### Finding the biaxial strain in its plane at which VSe2 (single layer) reaches a target mean nearest-neighbour distance

Here the biaxial strain in its plane is varied until the mean nearest-neighbour distance of VSe2 (single layer) comes to 2.5062 Å, allowing 0.0010 Å either way. Each run is an rSCAN calculation in GPAW. Only the following settings can be run: -1, 0, +1 and +2 %.

The first run, at 0 %, gives 2.4960 Å. The value so far is too low. Since stretching a crystal usually moves its atoms apart, the next setting to try is +1 %, which gives 2.5059 Å. That is within tolerance of the target, so the search stops here.